**Biaxial strain in the (001) plane required for a target band gap of AlInP2 (P-4m2)**

Target: a band gap of 1.377 eV for AlInP2 (P-4m2), within 0.009 eV, set by biaxial strain in the (001) plane. Runs use LDA in the unnamed plane-wave code. Calculations are available only at -0.8, 0, +0.8 and +1.6 %.

The first run, at 0 %, gives 1.451 eV. Too high, with no direction known from one run. A second run at -0.8 % gives 1.381 eV. The target 1.377 eV is met within the tolerance, which ends the search after two runs.